We look for the share of O replaced by Se that brings the volume per atom of GeO2 (P3_121) to 26.781 Å³ (tolerance 0.400 Å³), using HSE06 in the unnamed code. Runs are possible only at 0, 66.7, 83.3 and 100 %.

Starting at 0 %, the calculation returns 14.069 Å³. The first run sits at an end of the available range, and its value is too low. This leaves settings on one side only. The next run uses 83.3 % and gives 25.704 Å³. The result moves closer but still misses the target. A run further on, at 100 %, gives 27.586 Å³. The target, 26.781 Å³, falls between two neighbouring settings, 83.3 % and 100 %. Neither result lies within the tolerance, so no setting fits. 100 % comes nearest with 27.586 Å³. By linear interpolation, the target corresponds to about 93 %.

This table collects the runs described above and keeps their original order.

| share replaced (%) | volume per atom (Å³) |
|---|---|
| 0 | 14.069 |
| 83.3 | 25.704 |
| 100 | 27.586 |